## Li2O (antifluorite): choosing the share of Li replaced by Na to obtain a given lattice parameter a

The question is at which share of Li replaced by Na the lattice parameter a of Li2O (antifluorite) reaches 4.571 Å, to within 0.050 Å. Calculations with Quantum ESPRESSO 7.5 at the PBEsol level are used to answer it. Calculations are, however, available only at 0, 37.5, 50, 75 and 100 %, so the answer must be drawn from these settings alone.

The calculation at 100 % returns 5.515 Å. 75 % is taken next, because the first run, made at the outermost setting, returned a value that was too high and so left only one direction open. The value at 75 % is 5.347 Å.

The last step went in the right direction but not far enough, so the next run is at 50 %, further on. It gives 5.146 Å. Continuing in the same direction to 0 %, one obtains 4.575 Å. This agrees with the target of 4.571 Å to within the tolerance, and the search ends after four runs.